## Finding the pressure that gives BiO2 (P4_2/mnm) a chosen mean nearest-neighbour distance

Using PBEsol in Quantum ESPRESSO, we look for the pressure that brings the mean nearest-neighbour distance of BiO2 (P4_2/mnm) to 2.1962 Å, within 0.0020 Å. Calculations are available at 0, 2, 4 and 8 GPa and at no other settings.

As a starting point, we take 0 GPa. The result is 2.2241 Å. At this point the value is too high. It is known that pressure usually brings the atoms closer together, so the search moves to 4 GPa. The result there is 2.1970 Å. This is within the tolerance, so the search ends after two runs.